The target is an elastic constant C12 of 22.1 GPa, within 1.0 GPa. The candidates are 11 crystals of space group P3m1. Each run uses rVV10 in the unnamed plane-wave code on one candidate. For each candidate, the mean nearest-neighbour distance is already known from previous calculations. The table collects these values.

| candidate | mean nearest-neighbour distance (Å) |
|---|---|
| PbBr2 | 3.083 |
| Ge3I5Br | 3.015 |
| ScGe2SbTe5 | 2.963 |
| Zr4Te3Se3S2 | 2.746 |
| ZnGe2SnO5 | 2.053 |
| V2TeSe2S | 2.511 |
| W4Te5S3 | 2.615 |
| Bi5PTe3Se3 | 3.020 |
| PtSnSe2S2 | 2.592 |
| GeSnSe2S2 | 2.617 |
| Pt2TeSe2S | 2.579 |

The choice of candidates is guided by earlier results. For crystals of space group P3m1, those with a larger mean nearest-neighbour distance mostly have a lower elastic constant C12. Candidate 1 is Ge3I5Br, with an elastic constant C12 of 14.1 GPa. This result is too low. A crystal with a smaller mean nearest-neighbour distance is therefore next. This is Zr4Te3Se3S2, with a mean nearest-neighbour distance of 2.746 Å. It gives 44.6 GPa. The straight line through the last two results points to a mean nearest-neighbour distance of about 2.944 Å. The next candidate is ScGe2SbTe5, at 2.963 Å. Its value is 22.4 GPa. The result matches the target of 22.1 GPa within the tolerance. The search ends with this crystal.